The question is at which biaxial strain in the (001) plane the density of ZrTiSi2 (Pmn2_1) comes to 5.323 g/cm³ to within 0.020 g/cm³. It is answered by calculations with PET-OMAD-S in UPET. The available settings are limited to -4.5, -3, -1.5 and 0 %, and each run uses one of these.

An initial run at 0 % returns 5.096 g/cm³. At this stage the result is too low, and stretching a crystal usually lowers its density. Setting -1.5 % is therefore run next. It gives 5.211 g/cm³.

Estimate (straight line through the last two runs): about -3.0 %. Next run at -3 %, nearest available. Result: 5.328 g/cm³. With this result inside the tolerance, the search is concluded.